Screening crystals that contain tin by maximum zone-centre phonon frequency without LO shift

This search goes through 14 crystals that contain tin one at a time, calculating the maximum zone-centre phonon frequency without LO shift with MACE-MPA-0+D3(BJ) in MACE 0.3.16, until one reaches 1118.29 cm⁻¹ within 30.00 cm⁻¹. The table gives the mean nearest-neighbour distance of each candidate, taken from earlier calculations.

```
candidate	mean nearest-neighbour distance (Å)
BaHf2SnO6 (Amm2)	2.1455
SrAl2SnO6 (R32)	1.9717
Al2SnO5 (Pnma)	1.8131
Pd3Sn (Cu3Au type)	2.8309
MgSn3O4 (I4mm)	2.0866
ZrSnPb2O6 (R3m)	2.1343
MgSnS2 (I4mm)	2.5339
SnSeS (P3m1)	2.6290
ZnSnO3 (C2/m)	1.9734
TiSnS4 (P3m1)	2.4994
Ti2SnPb3O9 (P4/mmm)	2.1359
CaLiSnHO4 (P2_1)	1.7143
TiSn2Pb3O9 (Pm)	2.0737
LaTaSn2O6 (C2/m)	2.0971
```

Going by earlier results for crystals that contain tin, candidates with a larger mean nearest-neighbour distance should mostly have a lower maximum zone-centre phonon frequency without LO shift, so the choice is made on that basis.

For Ti2SnPb3O9, the first candidate, the maximum zone-centre phonon frequency without LO shift is 764.65 cm⁻¹. That is too low, so next is a crystal with a smaller mean nearest-neighbour distance: Al2SnO5, at 1.8131 Å. It gives 952.89 cm⁻¹. Below the target, hence a smaller mean nearest-neighbour distance: CaLiSnHO4, with 1.7143 Å, gives 2201.15 cm⁻¹. No crystal was found. On the evidence gathered and the rule steering the search, the mean nearest-neighbour distance ought to lie between 1.7143 Å and 1.8131 Å, and no untried candidate has a mean nearest-neighbour distance in that range. The best result was Al2SnO5's, at 952.89 cm⁻¹.